Selecting among crystals that contain bromine by maximum zone-centre phonon frequency without LO shift

Calculations with VASP at the PBE+D3(BJ) level are applied to 14 crystals that contain bromine, one at a time, to find a crystal whose maximum zone-centre phonon frequency without LO shift is 596.8 cm⁻¹ within 20.0 cm⁻¹.

Earlier calculations provide the mean nearest-neighbour distance for every candidate, as summarised below.

```
candidate         mean nearest-neighbour distance (Å)
CaBr2 (Pnnm)                                    2.880
AgAsBr4 (C2/m)                                  2.696
CsBr (CsCl type)                                3.731
Ca2H2BrCl (P4mm)                                2.504
LiBiBr4 (C2/m)                                  2.780
CdBr2 (R-3m)                                    2.798
LiAlBr4 (P-4m2)                                 2.485
HfBrN (R-3m)                                    2.370
Zr2BrN2Cl (Pmm2)                                2.321
ZnCdI2Br2 (Pmm2)                                2.610
AuBr (P4_2/ncm)                                 2.485
ScNbBr2N2 (Pmm2)                                2.260
Zn2SbBr (P3m1)                                  2.604
CaBr2 (rutile)                                  2.882
```

Since earlier results for crystals that contain bromine show that those with a larger mean nearest-neighbour distance mostly have a lower maximum zone-centre phonon frequency without LO shift, the mean nearest-neighbour distance of each candidate offered a guide to where its maximum zone-centre phonon frequency without LO shift would lie.

The search starts with CaBr2 (Pnnm), for which the calculation gives 212.8 cm⁻¹. As the result falls short of the target, the search turns to a crystal with a smaller mean nearest-neighbour distance, namely HfBrN (2.370 Å), and obtains 602.8 cm⁻¹. As this result meets the target within the tolerance, this crystal is the one being looked for, and the search was complete after two runs.